This search looks among 10 crystals that contain germanium for one whose band gap is 2.755 eV within 0.100 eV, calculating candidates one by one with MS2 in GPAW 26.7.0. Before these calculations, the structures had been relaxed with PBEsol.

The table below gives the known mean atomic mass of each candidate.

```
candidate  structure  mean atomic mass (u)
Cd2SiGeN4       P3m1                  47.7
Si2Ge           P3m1                  42.9
SiGe5N8         R-3m                  35.9
V2GeSnH2        Pmm2                  49.2
LiCo2Ge      Heusler                  49.4
Ni4SiGe3          Pm                  60.1
GeSn3O8          R3m                  46.4
Si5Ge           C2/m                  35.5
Ge2SiN4         Imma                  32.8
Ge2SnSe3        Immm                  83.5
```

The choice of candidates was guided by earlier results for crystals that contain germanium, in which a higher mean atomic mass mostly came with a smaller band gap.

1. Starting with Cd2SiGeN4, the calculated band gap is 0.000 eV.
2. The value falls short of the target, so the next candidate has a lower mean atomic mass. This is Si5Ge, with 35.5 u, and it gives 0.746 eV.
3. Since the result lies below the target, we turn to a crystal with a lower mean atomic mass, namely Ge2SiN4 (32.8 u), which yields 2.703 eV.

This is the crystal that was sought, and the search ends here.